**Which pressure gives the wanted effective electron mass for H4C4NO (C2/c)**

At which pressure does the effective electron mass of H4C4NO (C2/c) equal 1.51 mₑ, within 0.04 mₑ? Calculations with OFR2 in VASP 6.6.1 settle it. The crystal structures were relaxed beforehand with r2SCAN+D3(BJ). The search is limited to 0, 1.5, 3 and 4.5 GPa. Runs cannot be made at any other setting.

At 1.5 GPa, the first calculation gives 1.86 mₑ.

Too high so far. To find the direction, the next run is at 0 GPa. The result is 2.39 mₑ.

The last two runs suggest, on a straight line, a setting of about 2.5 GPa. The nearest available one is 3 GPa. At 3 GPa, the value is 1.64 mₑ.

The target is still ahead in the same direction. The next setting is 4.5 GPa. It yields 1.50 mₑ.

The result meets the target of 1.51 mₑ within the tolerance. The search stops after four runs.